To find where the in-plane stress of YInN2 (P4/mmm) comes to 2.4 GPa, within 0.6 GPa, we vary the biaxial strain in the (001) plane and calculate each setting with PET-OMat-S in UPET. Each candidate setting must come from this list: -2, -1, +1 and +2 %.

We start at -1 % and obtain -3.1 GPa. So far the result is too low, and physics points the way: more stretching needs more tensile stress. The search therefore tries +1 % and obtains 2.7 GPa. That is within the tolerance, so the search stops here.